### Thickness of a film with (001) faces as a control on the minimum direct gap of SrS (rock salt)

The target is a minimum direct gap of 2.63 eV for SrS (rock salt), within 0.01 eV. We calculate with AM05 in SIESTA to locate the thickness of a film with (001) faces that gives it. We take the crystal structures as relaxed with r2SCAN and do not relax them again. Runs are available at 9, 12, 14.9 and 17.9 Å and at no other setting.

The first run, at 14.9 Å, gives 2.54 eV. Since the value falls short of the target and one run gives no direction, we add a run at 12 Å. It returns 2.57 eV. The step helps but not enough. A run further on, at 9 Å, returns 2.63 eV. That meets the target of 2.63 eV within the tolerance, and the search stops after three runs.

The next table gives each run from the description above in its original order.

```
thickness (Å),minimum direct gap (eV)
14.9,2.54
12,2.57
9,2.63
```